Searching crystals that contain antimony for a target Fermi velocity

PBEsol calculations in SIESTA, one candidate at a time, are used to find which of 8 crystals that contain antimony has a Fermi velocity of 5.5 ×10⁵ m/s to within 0.2 ×10⁵ m/s. Earlier calculations give the mean nearest-neighbour distance of each candidate:

| candidate | structure | mean nearest-neighbour distance (Å) |
|---|---|---|
| GaSbP2 | P-4m2 | 2.465 |
| InAlSb2 | C222 | 2.873 |
| B2SbN | P3m1 | 1.791 |
| NiCuPdSb | Pmmm | 2.667 |
| GaSbAsP | Pmm2 | 2.488 |
| CuSbTe2 | R-3m | 2.874 |
| MgAgSb | half-Heusler | 2.825 |
| CdAgSb | half-Heusler | 2.847 |

Among crystals that contain antimony, a larger mean nearest-neighbour distance has mostly gone with a higher Fermi velocity in earlier results. The search uses this to pick candidates.

The first candidate is InAlSb2. Its Fermi velocity comes out as 10.3 ×10⁵ m/s.

Above target. Next is B2SbN, with a smaller mean nearest-neighbour distance of 1.791 Å: 4.2 ×10⁵ m/s.

The result is too low. Moving to a larger mean nearest-neighbour distance, GaSbP2 at 2.465 Å gives 5.5 ×10⁵ m/s.

This crystal matches the target within the tolerance, which ends the search after three runs.